Here the question is at which share of Ga replaced by Al the band gap of InGaZnO4 (R3m) comes to 3.068 eV (within 0.030 eV). Calculations with HSE06@PBE in GPAW provide the answer. Before the calculations reported here, each structure was relaxed with PBEsol. Runs are available at 0, 33.3, 66.7 and 100 % and at no other settings.

Beginning at 33.3 %, we find 3.293 eV. Since the result is too high and one run alone does not show the direction, a second run followed at 66.7 %. It yields 3.507 eV. This was a step in the wrong direction. Going to the other side instead, at 0 %, gives 3.058 eV. This is close enough to 3.068 eV to satisfy the tolerance, and the search stops at this point.

The runs are gathered below, in the same order in which they were performed.

| share replaced (%) | band gap (eV) |
|---|---|
| 33.3 | 3.293 |
| 66.7 | 3.507 |
| 0 | 3.058 |